# The effective electron mass of crystals of four elements: a search for a target value

Which crystal should we pick? The candidates are 10 crystals of four elements. The goal is an effective electron mass of 0.414 mₑ, within 0.020 mₑ. We compute the effective electron mass of each candidate separately, with PBE in VASP 6.6.1.

Before we start, here is the band gap of each candidate, taken from earlier calculations.

| candidate | structure | band gap (eV) |
|---|---|---|
| Cs2SnPbI6 | Pmn2_1 | 2.19 |
| Ge2BiSbSe5 | Cm | 0.38 |
| Bi4PClO4 | C2/m | 0.46 |
| Ba2Sr2TeSe3 | P4mm | 1.91 |
| Li2MgTa2O7 | I4/mmm | 2.17 |
| CsGeIBr2 | P4/mmm | 0.61 |
| Zr2NiPtSn2 | R3m | 0.66 |
| Cs2NaAlF6 | Fm-3m | 6.70 |
| KLaSn2O6 | Fm-3m | 1.07 |
| LuInSi2O7 | C2 | 3.34 |

For crystals of four elements, past results show a trend. When the band gap is larger, the effective electron mass is mostly larger as well. We let this guide the search. Our first calculation is for Ge2BiSbSe5. It gives 0.203 mₑ. To bring the value up, the next candidate has a larger band gap: Cs2SnPbI6 (2.19 eV). The result is 0.577 mₑ. Fit a straight line to the last two points. The target falls at a band gap of roughly 1.40 eV. We pick KLaSn2O6 (1.07 eV), the nearest one left. We get 0.186 mₑ. Draw a straight line through the last two results. It puts the target at a band gap of about 1.72 eV. Of the candidates left, Ba2Sr2TeSe3 comes nearest, at 1.91 eV. It gives 0.416 mₑ. This crystal meets the target, 0.414 mₑ, and we stop after four runs.